So here's the problem: of 9 crystals that contain carbon, which one has a minimum direct gap of 2.153 eV, to within 0.200 eV? We'll compute the minimum direct gap one candidate at a time, with PBE in ABINIT 10.8.3. From earlier calculations, we already know the mean nearest-neighbour distance of each candidate:

\begin{tabular}{lr}
\hline
candidate & mean nearest-neighbour distance (Å) \\
\hline
CO2 (P6\_222) & 1.40 \\
CO2 (P4\_12\_12) & 1.37 \\
SiC7 (P3m1) & 1.58 \\
Ti2Si3C5 (P3m1) & 1.93 \\
ZrC (zinc blende) & 2.20 \\
Al5C3N (P6\_3/mmc) & 1.97 \\
TiC (zinc blende) & 2.05 \\
Mg2Se3C2O3 (C2) & 1.61 \\
SnCO4 (Cc) & 1.60 \\
\hline
\end{tabular}

We can lean on what is known for crystals that contain carbon. There, those with a larger mean nearest-neighbour distance have mostly shown a smaller minimum direct gap, and this guides the choice.

1. For the first run we take TiC and get 0.460 eV.
2. Too low. We go to a smaller mean nearest-neighbour distance and take Ti2Si3C5, whose mean nearest-neighbour distance is 1.93 Å. That gives 1.152 eV.
3. The result is below the target, so we pick a crystal with a smaller mean nearest-neighbour distance, namely Mg2Se3C2O3 at 1.61 Å, and get 2.279 eV.

This result falls within the tolerance, which makes this crystal the one being looked for.